The search concerns 10 films that contain zinc. The aim is to find one with an ionisation energy of 3.488 eV ± 0.100 eV, calculating the candidates one at a time with AM05 in SIESTA 5.4.2. Prior to the calculations, each structure was relaxed using PBEsol.

Values of the band gap from earlier calculations are given below for all candidates.

| candidate | crystal structure | film | band gap (eV) |
|---|---|---|---|
| ZnCdSe2(11-20) | R3m | 8.3 Å | 1.87 |
| MgZn2S3(100) | I-4m2 | 5.8 Å | 2.67 |
| ZnHgS2(11-20) | P3m1 | 3.9 Å | 2.67 |
| Sr2Zn2SbAsF2(100) | – | 8 Å, Sb at the surface | 0.73 |
| InGaZnO4(11-20) | R3m | 5.0 Å | 1.23 |
| ZnSiN2(100) | Pna2_1 | 7.9 Å | 2.20 |
| Sr2Zn2AsPF2(100) | – | 8 Å, P at the surface | 1.46 |
| Zn2GeSn2O8(100) | C2/m | 5.2 Å | 2.24 |
| SrZn2Sb2(11-20) | P-3m1 | 9.0 Å | 0.92 |
| Sr2Zn2BiAsF2(100) | – | 8 Å, Bi at the surface | 0.24 |

The choice is guided by earlier results for films that contain zinc. In these, a larger band gap mostly accompanies a higher ionisation energy.

1. Starting with Sr2Zn2BiAsF2(100), the result is 2.516 eV.
2. A value below the target calls for a larger band gap. The choice is Sr2Zn2SbAsF2(100), whose band gap is 0.73 eV, and its result is 2.996 eV.
3. A straight line through the two most recent points reaches the target at a band gap of roughly 1.23 eV. The nearest candidate left is InGaZnO4(11-20), at 1.23 eV, and its result is 5.652 eV.
4. Joining the last two results by a straight line gives a band gap of about 0.82 eV for the target. SrZn2Sb2(11-20), whose band gap is 0.92 eV, is the nearest remaining choice and gives 3.549 eV.

The result matches the target of 3.488 eV within the tolerance. This crystal is the one looked for.